Question: which of 11 crystals of space group Cm that contain phosphorus has a formation energy of -0.376 eV/atom, within 0.020 eV/atom? The formation energy is calculated for one candidate at a time, with AM05 in SIESTA 5.4.2.

From previous calculations, the volume per atom of each candidate is listed below.

| candidate | volume per atom (Å³) |
|---|---|
| Ta2SbPS2 | 18.6 |
| In5AsP4 | 26.5 |
| Al2AsP | 22.0 |
| Al5AsP4 | 21.2 |
| AlGa3As3P | 22.5 |
| GaIn2AsP2 | 25.0 |
| Al2GaAsP2 | 21.5 |
| AlGa3Sb3P | 26.9 |
| TaNb2P2C | 14.2 |
| Ga5AsP4 | 21.0 |
| AlGa3Bi3P | 29.1 |

Among crystals of space group Cm that contain phosphorus, a larger volume per atom mostly goes with a higher formation energy, according to earlier results. The choice follows this.

Beginning with AlGa3Sb3P gives -0.172 eV/atom.

To bring the value down, AlGa3As3P is chosen (volume per atom 22.5 Å³, smaller). Result: -0.376 eV/atom.

This is the crystal that was looked for, so the search stops here.